Target: a formation energy of -2.39 eV/atom, within 0.09 eV/atom. Candidates: 9 crystals of space group C2. I calculate them one by one with PBEsol, in GPAW. Earlier calculations give the mean nearest-neighbour distance of each candidate:

```
candidate    mean nearest-neighbour distance (Å)
LaYAg2W4O16                                1.910
LuSbAs                                     2.789
V2ZnCdO7                                   1.782
CdAu10Sn                                   2.858
WSi3O8                                     1.652
BiSbSe3                                    2.711
Al3In4As7                                  2.517
Nb4P4Se3S                                  2.487
Si5Ge6Pb                                   2.423
```

For crystals of space group C2, I know from earlier results that the formation energy is mostly higher when the mean nearest-neighbour distance is larger. I pick candidates accordingly.

1. Starting with CdAu10Sn: -0.08 eV/atom.
2. Too high. Moving to a smaller mean nearest-neighbour distance, the next choice is V2ZnCdO7 (1.782 Å), which yields -1.95 eV/atom.
3. The result is above the target, so the next pick has a smaller mean nearest-neighbour distance. That is WSi3O8, with 1.652 Å, and it gives -2.38 eV/atom.

This crystal fits, which ends the search.